Which of 14 crystals of four elements has a formation energy of −1.4837 eV/atom, within 0.0900 eV/atom? I calculate the formation energy with PBEsol in Quantum ESPRESSO 7.5, one candidate at a time.

The following table gives the known mean atomic mass of every candidate.

```
candidate             mean atomic mass (u)
BaTiFe2O6 (R3)                          39
Ta2VMn3Sn2 (Amm2)                      102
Al2GaInSe6 (R3)                         71
Ta2CuAgO6 (R32)                         63
Mn2Cu2PbAs (P4mm)                       87
Al3GaBiAs3 (R3m)                        73
AlGa3SbN3 (Pmm2)                        50
TiSiPb2O6 (Fm-3m)                       59
GaBPN (Pmc2_1)                          31
AlIn2Sb2P5 (Cm)                         66
AlCdAuS4 (R3m)                          66
Ag4SnSe2S2 (P-42_1m)                    86
Zn2BeSeS2 (P3m1)                        47
AlRuBi2O6 (C2/m)                        64
```

To pick candidates, I rely on what earlier results show for crystals of four elements: those with a higher mean atomic mass mostly have a higher formation energy.

I start with TiSiPb2O6. The calculation gives −2.2212 eV/atom. The result is below the target. I therefore choose Al3GaBiAs3, with a higher mean atomic mass of 73 u, and get −0.2184 eV/atom. A straight line through the last two results puts the target at a mean atomic mass of about 64 u. Of the candidates left, AlRuBi2O6 comes nearest (64 u), and it gives −1.4515 eV/atom. With this result I have found the crystal I was looking for.